Which of 12 crystals that contain arsenic has a mean nearest-neighbour distance of 2.5303 Å, within 0.0200 Å? The mean nearest-neighbour distance was calculated for one candidate at a time with HSE06 in VASP. Each candidate is listed below together with its known mean atomic mass.

```
candidate         structure  mean atomic mass (u)
MgHgPb2As4              I-4                 117.4
In3As2P               I-4m2                  87.5
Sb3As5Te6                Pm                 107.5
SrAs2S6               P-31m                  47.8
TiIrAs         half-Heusler                 105.0
GaAs              rock salt                  72.3
Al6AsN5                P31m                  25.6
Al2SbAs                P3m1                  62.7
Ba2AuAs             Heusler                 136.6
B2SbAs                 P3m1                  54.6
Al3CuAs2Se2           P-4m2                  56.5
Be2SiSnSb2As2            P1                  69.8
```

Within crystals that contain arsenic, the mean atomic mass and the mean nearest-neighbour distance have mostly risen together in earlier results, those with a higher mean atomic mass having a larger mean nearest-neighbour distance. The next candidate is chosen accordingly. A first calculation on B2SbAs yields 2.1188 Å. As the result falls short of the target, the search moves to a higher mean atomic mass. The next candidate, In3As2P (87.5 u), yields 2.6040 Å. Linear estimate from the last two results: a mean atomic mass of about 82.5 u. The closest remaining candidate is GaAs, at 72.3 u. It gives 2.6641 Å. Against the rule of thumb, GaAs takes the result further from the target. This indicates that the mean atomic mass does not account for everything, and the search is continued. As the result exceeds the target, the search moves to a lower mean atomic mass. The next candidate, Al2SbAs (62.7 u), yields 2.5195 Å. The result falls within the tolerance, so this crystal is the one that was looked for, and the search ends after four runs.